### CdGeAs2 (Aem2) and the biaxial strain in the (100) plane needed for a target density

We look for the biaxial strain in the (100) plane that brings the density of CdGeAs2 (Aem2) to 5.30 g/cm³, within 0.01 g/cm³, using PBEsol calculations in SIESTA 5.4.2. Only the settings -0.8, 0, +0.8 and +1.6 % are available for calculation.

The search opens at 0 % with a result of 5.40 g/cm³. The current value is too high. It is known that stretching a crystal usually lowers its density, so the search shifts to +1.6 % and finds 5.30 g/cm³. This one is within the tolerance, and the search finishes.